Using Quantum ESPRESSO with PBEsol, runs at several values of the pressure are made until the density of LaScO3 (I4/mcm) is within 0.02 g/cm³ of 6.15 g/cm³. Runs are available only at the following settings: 0, 2.5, 5, 7.5 and 10 GPa.

At 0 GPa, the starting point, the result is 5.95 g/cm³. The value so far is too low. Since pressure raises the density, the next setting to try is 5 GPa, and it gives 6.12 g/cm³. The direction was right, but the step was too small. At 7.5 GPa, further along, the result is 6.20 g/cm³. No setting meets the tolerance. The target of 6.15 g/cm³ lies between the results for 5 GPa and 7.5 GPa, but neither is close enough. The closest is 5 GPa, with 6.12 g/cm³. A straight line between the two results reaches 6.15 g/cm³ at about 5.9 GPa.